Target: a change in volume per atom of 0.8 % within 0.1 %, among 9 gallium-doped crystals that contain carbon. Each candidate was calculated individually with r2SCAN using VASP. Values of the distance to the site's neighbours from earlier calculations are collected below for all candidates.

| candidate | crystal structure | defect | mean distance to neighbours (Å) |
|---|---|---|---|
| Ti2AlC | P6_3/mmc | Ga-doped, cell of 32 atoms | 2.96 |
| Si5SnC6 | Cm | Ga-doped, cell of 24 atoms | 2.00 |
| HfSiC2 | R3m | Ga-doped, cell of 28 atoms | 2.15 |
| TiSiC2 | P6_3mc | Ga-doped, cell of 32 atoms | 2.04 |
| CdNi3C | Pm-3m | Ga-doped, cell of 40 atoms | 2.58 |
| Si4GeC3 | P-43m | Ga-doped, cell of 64 atoms | 2.15 |
| WSiC2 | P6_3mc | Ga-doped, cell of 32 atoms | 2.06 |
| SiPbC2 | P3m1 | Ga-doped, cell of 36 atoms | 2.12 |
| Si2Ge3C | P3m1 | Ga-doped, cell of 24 atoms | 2.35 |

Earlier results for gallium-doped crystals that contain carbon show that those with a larger distance to the site's neighbours mostly have a smaller change in volume per atom. This trend guided the choice of candidates.

The calculation for Ga-doped Si4GeC3, taken first, yields 0.4 %.

Too low. Moving to a smaller distance to the site's neighbours, the next candidate is Ga-doped Si5SnC6 (2.00 Å), which yields 1.6 %.

Connecting the last two results by a straight line gives a distance to the site's neighbours of about 2.10 Å for the target. The next candidate, Ga-doped SiPbC2 (2.12 Å), gives 0.8 %.

With this result within the tolerance, the search is complete. It required three runs.